### Which of the crystals of space group Cmcm that contain hydrogen has the wanted band gap

Using HSE06@PBE in GPAW, we calculate the band gap of 8 crystals of space group Cmcm that contain hydrogen one at a time until one lies within 0.1 eV of 0.6 eV. All structures had been relaxed beforehand with PBEsol.

The mean atomic mass needs no new calculation. Its values for all candidates are:

```
candidate  mean atomic mass (u)
NaH2IO2                   30.65
NaBH4                      6.31
LiH2IO                    30.37
Ca3SnH2                   40.16
MgZnHF3                   24.61
LiH2ClO                   12.08
LiH2BrO                   20.97
NaH2ClO                   15.29
```

Within crystals of space group Cmcm that contain hydrogen, earlier results show that the band gap is mostly smaller when the mean atomic mass is higher. Candidates are chosen with this in mind.

1. Starting with LiH2BrO, we get 5.8 eV.
2. The result exceeds the target. We pick a crystal with a higher mean atomic mass, Ca3SnH2 at 40.16 u, and obtain 0.6 eV.

The search ends with this crystal, which meets the target after two runs.